## Screening crystals of space group Amm2 by maximum atomic spin moment

Question: which of 11 crystals of space group Amm2 reaches a maximum atomic spin moment of 2.241 μB, within 0.070 μB? I answer it one calculation at a time, with PBEsol in VASP. The density of states near the Fermi level of every candidate is already known from earlier calculations. I list them here.

| candidate | DOS within 0.2 eV of the Fermi level (states/eV per atom) |
|---|---|
| GaFe4Os2Sn | 0.97 |
| Y2Mn2AlSb | 1.26 |
| Co4Ir2WMo | 0.79 |
| Mn2Fe5Co | 1.18 |
| Mn3Ga2Fe3 | 0.90 |
| Fe2CoPd3 | 1.00 |
| Fe6CoPt | 0.64 |
| V3Mn3Sn2 | 0.88 |
| FeCuBC | 0.58 |
| Mn3Ni3Sn2 | 0.88 |
| Fe3NiSi2 | 0.81 |

Earlier results for crystals of space group Amm2 show that those with a higher density of states near the Fermi level mostly have a larger maximum atomic spin moment. I use this to choose candidates.

The first calculation, for Mn3Ga2Fe3, gives 1.741 μB. Below target. The next choice is GaFe4Os2Sn, with a higher density of states near the Fermi level of 0.97 states/eV per atom, giving 2.227 μB. This crystal fits, which ends the search.